The question is at which pressure the lattice parameter c of Si4GeSnO12 (C2) reaches 11.18 Å, within 0.02 Å. Calculations with PBE in CP2K answer it. The available runs are limited to 0, 2, 4 and 8 GPa.

The first run, at 0 GPa, gives 11.32 Å. The next run uses 2 GPa and gives 11.19 Å. This choice follows from the last result, which was too high, and from the fact that pressure usually shortens the lattice parameters. This lies close enough to the target of 11.18 Å. The search stops after two runs.